This part records a search among 11 crystals that contain tin for a band gap of 1.516 eV, within 0.060 eV. Each candidate was calculated on its own with HSE06 in VASP 6.6.1. All structures come from an earlier relaxation with rev-vdW-DF2, and I used them as they were. For all candidates the mean atomic mass was known beforehand, as listed here.

| candidate | structure | mean atomic mass (u) |
|---|---|---|
| Zn2Ge3Sn3O8 | P4mm | 52.0 |
| Nb2PtSnSe8 | P3m1 | 94.3 |
| CdSnS2 | P-6m2 | 73.8 |
| Sn8Se5S3 | Cm | 90.0 |
| GeSnS2 | Cc | 63.9 |
| Ti2Sn2Se7S | P3m1 | 76.5 |
| Sn6Se5S | Amm2 | 94.9 |
| CuSn2SbCl8 | P4mm | 58.9 |
| Ge3SnBr8 | P-6m2 | 81.3 |
| ZnSnO2 | C2/m | 54.0 |
| ZrWSnSe6 | P3m1 | 96.4 |

Earlier results show that, among crystals that contain tin, a higher mean atomic mass mostly goes with a smaller band gap. This guided which candidate I tried next.

For the first candidate, ZnSnO2, I obtained 1.441 eV. To bring the value up, I turned to a crystal with a lower mean atomic mass. That was Zn2Ge3Sn3O8, at 52.0 u, which gave 1.496 eV. Since this result is within the tolerance, I stopped here. This is the crystal the search was for.